This section records a search for the biaxial strain in the (010) plane that brings the mean nearest-neighbour distance of Co3Pd2PtO6 (C2/m) to 1.909 Å, with a tolerance of 0.001 Å. All runs use PBEsol in the unnamed code. Calculations are available only at the following settings: -0.75, 0, +0.75 and +1.5 %.

Starting at +1.5 %, the result is 1.920 Å. The next run uses +0.75 % and gives 1.915 Å. This choice follows from the value so far being too high, since stretching a crystal usually moves its atoms apart.

A linear estimate based on the last two runs gives about −0.15 %. Taking the nearest available setting, 0 %, the result is 1.909 Å. That is close enough to 1.909 Å, and no further runs are made. In total three runs were needed.

Below, the runs set out above are listed in full, in the order in which they were made.

```
strain (%)  mean nearest-neighbour distance (Å)
1.5                                       1.920
0.75                                      1.915
0                                         1.909
```